For Zn3CdHgS5 (R3m), the biaxial strain in the (11-20) plane that gives a density of 5.215 g/cm³, within 0.006 g/cm³, is sought here with PBEsol in VASP 6.6.1. Calculations can be carried out only at the following settings: -2.25, -1.5, -0.75 and 0 %.

At -2.25 %, the first run gives 5.288 g/cm³. So far the result is too high, and stretching a crystal usually lowers its density. This points to -0.75 % as the next setting, which yields 5.215 g/cm³. Here the result falls within the tolerance, which concludes the search.